Selecting from crystals of space group P6_422 by target formation energy

The aim is to find, among 11 crystals of space group P6_422, one with a formation energy of 0.64 eV/atom, to within 0.05 eV/atom. The formation energy is calculated with PBEsol in VASP 6.6.1, one candidate at a time.

Earlier calculations supply the mean nearest-neighbour distance for the candidates, tabulated here.

| candidate | mean nearest-neighbour distance (Å) |
|---|---|
| MoPb2 | 2.96 |
| TaAg2 | 2.78 |
| TaSi2 | 2.57 |
| CdTe | 2.84 |
| VSi2 | 2.47 |
| CO2 | 1.39 |
| ZnTe | 2.66 |
| SiO2 | 1.62 |
| TaRu2 | 2.64 |
| NbSi2 | 2.57 |
| VSn2 | 2.85 |

Earlier results for crystals of space group P6_422 show that those with a larger mean nearest-neighbour distance mostly have a higher formation energy, which guides the choice.

1. A first calculation, for NbSi2, gives -0.67 eV/atom.
2. As the value is below the target, VSn2 is chosen next for its larger mean nearest-neighbour distance of 2.85 Å. It yields 0.06 eV/atom.
3. Too low, so the search moves to a larger mean nearest-neighbour distance and takes MoPb2, with 2.96 Å. The result is 0.67 eV/atom.

The search ends with this crystal, which meets the target after three runs.